## Selecting from crystals that contain titanium by target density of states near the Fermi level

Target: a density of states near the Fermi level of 0.785 states/eV per atom, within 0.020 states/eV per atom, among 10 crystals that contain titanium. Each candidate is calculated in turn using RPBE in Elk 10.4.9. The crystal structures had been relaxed beforehand with PBEsol.

Listed below is the mean atomic mass of each candidate, known beforehand.

```
candidate,structure,mean atomic mass (u)
TiNb,CsCl type,70.4
TiB2,P6/mmm,23.2
TiS,NiAs type,40.0
Ti3TlC,Pm-3m,72.0
TiTaSi2,P4/mmm,71.2
TiTe,NiAs type,87.7
TiN,rock salt,30.9
TiMoGe4,P4/mmm,72.4
Ti2SnP,P6_3/mmc,61.4
ZrTi2N3,P-3m1,38.2
```

For crystals that contain titanium, earlier data link a higher mean atomic mass to a higher density of states near the Fermi level in most cases, and this steers the selection. First comes TiN. Its density of states near the Fermi level is 0.405 states/eV per atom. As the value is below the target, ZrTi2N3 is chosen next for its higher mean atomic mass of 38.2 u. It yields 0.365 states/eV per atom. The result for ZrTi2N3 moved away from the target, against the rule of thumb, so the mean atomic mass is not all that counts. The search continues. As the value is below the target, Ti2SnP is chosen next for its higher mean atomic mass of 61.4 u. It yields 0.793 states/eV per atom. This crystal is the one sought, and the search ends.